This search covers 11 crystals that contain palladium, and the aim is a volume per atom of 17.21 Å³ within 0.30 Å³. Candidates are calculated one by one with MACE-MPA-0 in MACE. The following table gives the mean atomic mass of each candidate, which is already known.

| candidate | mean atomic mass (u) |
|---|---|
| Co2Ni2Pd (R-3m) | 68.33 |
| Au2PdSn (P-6m2) | 154.77 |
| PdO (P4_2/mmc) | 61.21 |
| LaPd3 (Cu3Au type) | 114.54 |
| Mn2NiPdSb2 (R3m) | 86.42 |
| ScFePd (Imma) | 69.07 |
| NiPd2RuSi4 (Pm) | 60.62 |
| Co2Ag5Pd2Sn3 (P3m1) | 102.18 |
| LaPd5 (P6/mmm) | 111.83 |
| CdPdO2 (Pmna) | 62.71 |
| FeCo2Ni3Pd2 (Pm) | 70.33 |

Guiding the choice is a trend seen in earlier results for crystals that contain palladium, where a higher mean atomic mass mostly goes with a larger volume per atom. A first calculation, for LaPd3, yields a volume per atom of 19.20 Å³. Too high. Next comes Co2Ag5Pd2Sn3, whose mean atomic mass is lower, at 102.18 u, and its result is 17.38 Å³. Here the search stops, since this crystal meets the target within the tolerance.